Among 16 crystals of space group P-3m1, I searched for one with a formation energy within 0.100 eV/atom of -2.935 eV/atom, calculating the candidates one at a time with PBE in VASP. The following table shows, for every candidate, the mean nearest-neighbour distance known from earlier calculations.

```
candidate   mean nearest-neighbour distance (Å)
SrZrAl2O6                                1.9380
Ni5Te8                                   2.6148
Ba3Zr2SnO9                               2.2760
FeCo3                                    2.4688
Ca2PbBr6                                 3.0908
NiCuSb2                                  2.6083
SrZn2Si2                                 2.6291
RuMo                                     2.6822
YScInN3                                  2.3389
MgPb2Se3                                 2.9519
CaCd2Sb2                                 2.9830
Ga2FeF9                                  1.9187
LuScTi2O6                                2.0340
ZrTa2N3                                  2.2184
FePt5                                    2.7033
ZrSn2Pb3O9                               2.2171
```

Among crystals of space group P-3m1, earlier results show that those with a larger mean nearest-neighbour distance mostly have a higher formation energy. I used this to guide the choice.

1. For the first candidate, NiCuSb2, the formation energy is -0.148 eV/atom.
2. That is too high, so I turned next to a crystal with a smaller mean nearest-neighbour distance: SrZrAl2O6, whose mean nearest-neighbour distance is 1.9380 Å. It gives -2.930 eV/atom.

So this is the crystal that the search was meant to find, reached after two runs.